**On the biaxial strain in the (001) plane required for a given density of MnFe2Ni9 (P4/mmm)**

At what biaxial strain in the (001) plane does the density of MnFe2Ni9 (P4/mmm) reach 8.88 g/cm³, to within 0.01 g/cm³? This question is addressed here by calculations with PBEsol in VASP. The set of settings at which calculations were possible is limited to 0, +0.75, +1.5 and +2.25 %.

A first run is made at 0 %, giving 9.00 g/cm³. Given that the present result is too high, and given that stretching a crystal usually lowers its density, the appropriate next setting is +1.5 %. It gives 8.89 g/cm³. The target is thus reached within the tolerance, and the search ends here.